### On the share of Ti replaced by Hf needed for a given lattice parameter a in TiTe (WC type)

The question here is the share of Ti replaced by Hf at which TiTe (WC type) attains a lattice parameter a of 3.675 Å, within 0.004 Å, and it is answered by calculations with r2SCAN in the unnamed code. Runs could be performed at 0, 33.3, 50, 83.3 and 100 % and at no other settings.

A first calculation at 83.3 % gives 3.745 Å. The value exceeds the target, and with only one run the direction is unknown. A second run at 50 % gives 3.728 Å. The direction was right, the distance not. At 33.3 %, further along, the value is 3.714 Å. Further along, at 0 %, the value becomes 3.675 Å, the previous step having been too short. Since this is within the tolerance of the target value, the search was complete after four runs.